# A search among crystals of space group Pm for a wanted value of minimum direct gap

The question is which of 13 crystals of space group Pm has a minimum direct gap of 1.541 eV, within 0.100 eV. The minimum direct gap was calculated for one candidate at a time, with PBE in CP2K.

For each candidate, the volume per atom from earlier calculations is as follows.

```
candidate,volume per atom (Å³)
YAlIn2N4,15.1
Pb2TeS,33.1
GeSn2N4,15.5
Al3GaAs2P2,22.3
Ge2TeS,26.2
Sc2AlGaN4,12.8
AlIn3N4,14.7
AlGaSbP,25.3
Ge5SnN8,13.6
ZrSi2SnO8,10.5
Sn2TeS,31.2
MoSnO5,14.0
BaTiO3,13.5
```

Among crystals of space group Pm, a larger volume per atom has generally gone together with a smaller minimum direct gap in earlier results. The selection here is guided accordingly.

1. The calculation for ZrSi2SnO8, the first candidate, gives 1.809 eV.
2. That is too high, so the next candidate should have a larger volume per atom: Sc2AlGaN4, at 12.8 Å³. It gave 2.663 eV.
3. The rule of thumb failed for Sc2AlGaN4, whose result lies further from the target. Clearly the volume per atom is not the only influence. Since the result is above the target, I chose a crystal with a larger volume per atom, namely Al3GaAs2P2 (22.3 Å³), which gave 1.598 eV.

This is the crystal in question, and the search ends after three runs.